**Finding the biaxial strain in the (001) plane that sets the density of Sr2BiAsO6 (I4/m)**

Which biaxial strain in the (001) plane brings the density of Sr2BiAsO6 (I4/m) to 6.682 g/cm³ within 0.020 g/cm³? Runs with PBE in VASP answer this. The search is limited to -4.5, -3, -1.5 and 0 %. Runs at other settings are not possible.

First run: -4.5 %, giving 6.924 g/cm³.

The current value is too high, and stretching a crystal usually lowers its density. We therefore try -3 % and get 6.800 g/cm³.

From the last two runs, a straight line hits the target at roughly -1.6 %. At -1.5 %, the closest setting, the result is 6.673 g/cm³.

The result meets the tolerance. We stop here.